**The pressure at which MgCdSeS (P3m1) reaches a target band gap**

We look for the pressure at which the band gap of MgCdSeS (P3m1) reaches 1.71 eV within 0.01 eV, and answer this with PBEsol calculations in VASP. Calculations are possible at 0, 1.5, 3 and 6 GPa and at no intermediate or further settings.

At 0 GPa, the first run yields 1.62 eV. A first result below the target at the outermost setting leaves only one direction open. The search therefore turns to 3 GPa and finds 1.78 eV. A linear estimate from the last two runs places the target near 1.7 GPa. We run at 1.5 GPa, the closest setting available, and obtain 1.71 eV. With this value inside the tolerance, no further run is needed.